Here are 10 crystals that contain zinc. We want one whose effective electron mass comes to 0.10 mₑ, within 0.01 mₑ. Candidates are calculated one after another with PBE in CP2K.

Each candidate's band gap is already known from past calculations. The table gathers them in one place.

```
candidate    structure  band gap (eV)
K6ZnS4          P6_3mc           1.95
ZnCdSi2O6           R3           2.79
HfZnO3             R3c           3.43
HfZn2SnO6           R3           2.48
ZnCdSe2          P-4m2           0.67
Zn3Cd4Te6Se        R3m           0.42
LiZn3SbO6         R-3c           1.15
Zn6TeSe5          P3m1           0.35
Zn2Cd2HgS5         R3m           0.58
ZnCdSeS             Cm           0.96
```

For crystals that contain zinc, the band gap and the effective electron mass tend to rise together. Earlier results show that a larger band gap mostly means a larger effective electron mass. The search follows that hint.

We start with LiZn3SbO6. The calculation gives 0.20 mₑ. That is too high, so the next candidate should have a smaller band gap. The choice is Zn6TeSe5, whose band gap is 0.35 eV. It gives 0.08 mₑ. Following a straight line through the last two points leads to a band gap of about 0.48 eV. Among the remaining crystals, Zn3Cd4Te6Se is closest, at 0.42 eV. It yields 0.05 mₑ. The guide misleads here. The result for Zn3Cd4Te6Se moved away from the target, showing that the band gap is not everything. We keep going. Since the value is too low, we choose ZnCdSeS, whose band gap is larger at 0.96 eV. Its result is 0.10 mₑ. ZnCdSeS meets the target with 0.10 mₑ. That took four runs.